Candidates with a given transverse speed of sound from crystals that contain tin

For 12 crystals that contain tin, the question is which one has a transverse speed of sound of 1.752 km/s, give or take 0.070 km/s. The transverse speed of sound of each candidate is calculated in turn with SevenNet-l3i5 in SevenNet.

For each candidate, the table gives the mean atomic mass, which is known beforehand.

```
candidate          mean atomic mass (u)
SiGeSn2 (P-4m2)                    84.5
La2HgSnO6 (R-3)                    69.3
Si2GeSn5 (Cm)                      90.3
CuAgAu2Sn4 (P2/m)                 130.0
MgSnAs2 (R3m)                      73.2
CoNiSn8 (C222)                    106.7
Si6SnPb (P-42m)                    61.8
Al4CdSnO8 (C2/m)                   33.4
MgCdSn2O6 (R3)                     47.0
NaSnS2 (Imma)                      51.5
Ni2WSn (Heusler)                  105.0
Si4Ge5Sn (Cm)                      59.4
```

For crystals that contain tin, earlier results suggest that the transverse speed of sound is mostly lower where the mean atomic mass is higher. Candidates are chosen with this in mind.

1. The first candidate is CoNiSn8, and its transverse speed of sound comes out as 1.276 km/s.
2. Since the value is below the target, a candidate with a lower mean atomic mass is chosen: SiGeSn2, at 84.5 u. Its result is 2.136 km/s.
3. Following a straight line through the previous two results, a mean atomic mass of about 94.4 u should hit the target. The candidate nearest to that is Si2GeSn5 (90.3 u), giving 1.903 km/s.
4. By a linear estimate from the last two results, the target corresponds to a mean atomic mass of about 94.1 u. Among those left, Ni2WSn is nearest with 105.0 u. It gives 1.808 km/s.

Here the search is complete. This is the crystal that matches 1.752 km/s.